Which of 11 crystals of space group Pm-3m has a density of 5.729 g/cm³, to within 0.200 g/cm³? The density is calculated for one candidate at a time, with PBEsol in the unnamed code.

The table below lists the mean atomic mass of each candidate, which is already known.

| candidate | mean atomic mass (u) |
|---|---|
| Sc4O | 39.2 |
| TaMo3C4 | 64.6 |
| BaSr3Te4 | 113.8 |
| Ca3GeN | 41.4 |
| Ca3GeAs | 53.6 |
| Ca3GeP | 44.8 |
| Sr3CdO4 | 54.9 |
| Zr4AsN3 | 60.2 |
| V8Co3Ni | 53.6 |
| SnPb3Se4 | 132.0 |
| Sc3InC | 52.3 |

Among crystals of space group Pm-3m, a higher mean atomic mass has mostly gone with a higher density in earlier results. This helps us decide which candidate to try.

We start with Ca3GeP. Its density is calculated to be 2.469 g/cm³. This is too low, so the next candidate should have a higher mean atomic mass: TaMo3C4, with 64.6 u. It gives 10.353 g/cm³. This is too high, so the next candidate should have a lower mean atomic mass: Sc3InC, with 52.3 u. It gives 4.761 g/cm³. A straight line through the last two results puts the target at a mean atomic mass of about 54.4 u. Of the remaining candidates, Sr3CdO4 comes nearest (54.9 u), and it gives 5.763 g/cm³. This crystal meets the requirement, so no further candidates need to be checked.